Which of 11 crystals of four elements has a minimum direct gap of 2.24 eV within 0.07 eV? To answer this, candidates were calculated one after another using PBE as implemented in SIESTA. Earlier calculations provide the formation energy for every candidate. These values are collected in the following table.

| candidate | structure | formation energy (eV/atom) |
|---|---|---|
| Sr2MgMoO6 | I4/m | -2.763 |
| TaNbV2O10 | Pm | -2.624 |
| HfSiGe4N8 | R3m | -0.426 |
| HfSiGe2O8 | P3 | -2.120 |
| KLa2TaO6 | P4mm | -3.031 |
| Zn4SiSnO8 | P2/m | -1.764 |
| YSc3GaN5 | R3m | -1.652 |
| LiGaSeS | I2_12_12_1 | -1.054 |
| Bi4PClO4 | C2/m | -0.891 |
| HfTa2PbSe8 | Cm | -0.652 |
| LaGaBi2O6 | R3 | -1.827 |

Earlier results for crystals of four elements show that those with a higher formation energy mostly have a smaller minimum direct gap, and this trend was used to guide the choice of candidates.

The first calculation, for Sr2MgMoO6, yields a minimum direct gap of 2.11 eV. This is too low, so a crystal with a lower formation energy was chosen next: KLa2TaO6, with a formation energy of -3.031 eV/atom. It gives 2.21 eV. This crystal is therefore the one sought, and the search ends here.